We look for the biaxial strain in the (0001) plane at which SiGe (P-6m2) has a density of 3.793 g/cm³. A deviation of up to 0.010 g/cm³ is accepted. The calculations use r2SCAN in GPAW. The available settings are limited to -1.6, -0.8, 0, +0.8 and +1.6 %.

The search starts at 0 %. The result is 3.897 g/cm³.
The current value is too high. From physics, stretching a crystal usually lowers its density. The search therefore moves to +1.6 %. This run gives 3.790 g/cm³.
The result lies within the tolerance. The search took two runs in total.